# Search of crystals that contain iodine for a target Young's modulus

Among 13 crystals that contain iodine, one with a Young's modulus of 13.4 GPa, within 2.0 GPa, is sought. Calculations use PET-MAD-S 1.6 in UPET, one candidate per run. Mean nearest-neighbour distance for each candidate, from earlier calculations:

```
candidate           mean nearest-neighbour distance (Å)
CsRbBa2I6 (Pmn2_1)                                 3.52
NaCuICl (P4/mmm)                                   2.77
NaSr2AsI2 (P-6m2)                                  3.19
Sn2INF4 (Pmmm)                                     2.20
Hg2AsI (R3m)                                       2.69
Ca3PI3 (Pm-3m)                                     3.09
TlI (rock salt)                                    3.52
MgInS2I (P2/m)                                     2.59
TlGeI3 (Cmcm)                                      3.11
Au4IN (I-4m2)                                      2.24
KLi3Tl2I3Br3 (Cm)                                  3.00
Li4AgI5 (I4/mmm)                                   2.98
Rb2PtI6 (Fm-3m)                                    2.99
```

For crystals that contain iodine, earlier results show that those with a larger mean nearest-neighbour distance mostly have a lower Young's modulus. The next candidate is chosen on this basis. TlGeI3 is calculated first. Its Young's modulus is 24.7 GPa. To bring the value down, a crystal with a larger mean nearest-neighbour distance is taken: CsRbBa2I6, at 3.52 Å. Its result is 15.4 GPa. This crystal is the one sought. The search is complete.